It is to be determined at which strain along [001] under uniaxial stress the mean nearest-neighbour distance of Zr2HfN3 (I4/mmm) is 2.2496 Å, with a tolerance of 0.0020 Å. PBEsol calculations in VASP 6.6.1 are used for this. For this question, results can be obtained at -1.6, -0.8, 0, +0.8 and +1.6 % only.

A first run was made at -1.6 %, giving 2.2179 Å. The result so far is too low. Given that stretching a crystal usually moves its atoms apart, the appropriate next setting is 0 %, and the value obtained with it is 2.2383 Å. Drawing a straight line through the last two results gives about +0.89 % for the target. At +0.8 %, the nearest setting available, 2.2438 Å was found. A straight line through the last two runs reaches the target at about +1.64 %. The nearest available setting, +1.6 %, was run next and gave 2.2491 Å. This agrees with the target of 2.2496 Å within the tolerance. The search is therefore completed, after four runs.